This search concerns Cr2Al (I4/mmm): which pressure gives a lattice parameter c of 8.5418 Å, within 0.0050 Å? Each run is a PBEsol calculation in the unnamed plane-wave code. Only the settings 0, 2, 4 and 6 GPa are available, so the search is limited to these values.

At 0 GPa, the first result is 8.5741 Å.

The value so far is too high. Since pressure usually shortens the lattice parameters, we move to 2 GPa, which gives 8.5410 Å.

This is within the tolerance, so the search ends here.

Interpolated between the results, the setting for exactly 8.5418 Å is about 1.95 GPa.